# Finding the biaxial strain in the (010) plane that gives VReMo2S8 (Pmm2) a chosen volume per atom

Here the biaxial strain in the (010) plane serves as the setting to be tuned. The goal is a volume per atom of 17.210 Å³ for VReMo2S8 (Pmm2), within 0.050 Å³, as calculated with PBE+D3(BJ) in VASP. Runs could be carried out at 0, +1, +2 and +3 % and at no other setting.

The initial setting is +1 %. It gives 16.883 Å³.

The value obtained so far was too low. It is known that stretching a crystal usually gives it more volume. The next run therefore used +2 %, on the side this points to. It gave 17.197 Å³. The search is complete after two runs. At +2 %, the value is 17.197 Å³.